This search finds the biaxial strain in the (100) plane for which ZnAl4Pd (I422) reaches a density of 4.82 g/cm³, with a tolerance of 0.01 g/cm³. Runs use PBE in GPAW 26.7.0. Permitted settings for the runs are -1.2, 0, +1.2 and +2.4 %. Intermediate values are not available.

A first calculation at +2.4 % yields 4.66 g/cm³.

Stretching a crystal usually lowers its density. As the value is too low, 0 % is the next setting to try. It gives 4.76 g/cm³.

A linear estimate from the last two runs puts the target at about -1.4 %. The run at -1.2 %, the closest setting, gives 4.82 g/cm³.

That meets the target within the tolerance. The search stops here after three runs.